The electron affinity of 14 films that contain gallium is to be calculated with PBE+D3(BJ) in GPAW 26.7.0, one candidate at a time, until one meets 4.03 eV within 0.03 eV. The crystal structures used here had been relaxed beforehand with a different method, PBEsol.

Values of the band gap from earlier calculations are available for all candidates and appear in the table that follows.

```
candidate	crystal structure	film	band gap (eV)
GaAgTeSe(11-20)	P3m1	7.7 Å	1.095
AlGaSbP(11-20)	P3m1	6.1 Å	0.434
GaInN2(11-20)	P3m1	6.7 Å	0.958
GaCuSe2(110)	I-42d	5.9 Å	0.619
AlGa2P2N(11-20)	P3m1	5.5 Å	0.597
AlGa2As2P(11-20)	P3m1	7.9 Å	1.092
AlGaInP3(010)	Imm2	5.9 Å	0.398
Al3GaO6(11-20)	R-3	4.8 Å	2.896
Ga2AsP(010)	Cm	5.9 Å	0.954
AlGaO3(11-20)	R3c	9.8 Å	2.319
AlGa2BAs4(11-20)	P3m1	7.7 Å	1.137
AlGaInSb3(010)	Imm2	8.9 Å	0.622
GaTlAsP(11-20)	R3m	6.2 Å	0.454
GaP(110)	zinc blende	7.7 Å	1.270
```

For films that contain gallium, earlier results indicate that the electron affinity is mostly smaller where the band gap is larger, and the search made use of this. For the first candidate, AlGa2As2P(11-20), the calculation gives 4.12 eV. Since the result lies above the target, we turn to a crystal with a larger band gap, namely GaP(110) (1.270 eV), which yields 4.05 eV. The search thus ends with this crystal as the one that was sought.